For a set of 9 crystals that contain oxygen, a candidate with an effective electron mass of 0.41 mₑ, within 0.03 mₑ, was sought. The calculations were performed with VASP 6.6.1 and PBEsol, one candidate at a time. The atomic positions and cell parameters had been optimized with PBE before these calculations were performed. Earlier calculations provide the minimum direct gap for every candidate. These values are given below.

```
candidate   structure  minimum direct gap (eV)
CaHfAl2O6         R32                     3.73
Rb2WO4         spinel                     4.44
BaSrHf2O6        Cmmm                     3.69
MgZnSn4O10       Amm2                     1.32
ZrGeO4         P2_1/m                     3.84
Zr2HfGeO8        Imm2                     2.03
Sr2TiPbO6        I4/m                     1.50
HfSi2SnO8        Cmmm                     2.48
GaIn2BiO6          R3                     2.34
```

Among crystals that contain oxygen, a larger minimum direct gap has been found in earlier results to go mostly with a larger effective electron mass, and the selection was guided accordingly.

1. For Zr2HfGeO8, the first candidate, the effective electron mass was calculated as 0.62 mₑ.
2. The value being above the target, the next candidate was MgZnSn4O10, which has a smaller minimum direct gap (1.32 eV). It gave 0.23 mₑ.
3. According to a linear estimate, the target corresponded to a minimum direct gap of about 1.65 eV. The next candidate was Sr2TiPbO6 (1.50 eV), which gave 0.39 mₑ.

With this value, the crystal sought was found, and no further candidates were examined.